## The in-plane stress of Al4GaP5 (Cm) as a function of biaxial strain in the (001) plane, with a search for a target value

Here I determine, with PET-OMAD-S+D3(BJ) calculations in UPET, the biaxial strain in the (001) plane at which Al4GaP5 (Cm) has an in-plane stress of 1.5 GPa within 0.3 GPa. I can give results for -2, -1, +1 and +2 % only, since these are the settings at which runs are possible.

My first run is at −1 % and yields −1.5 GPa.

Because more stretching needs more tensile stress and the current value is too low, the next setting to try is +1 %. It gives 1.4 GPa. With this, the search is done. The result is within the tolerance, and it took two runs.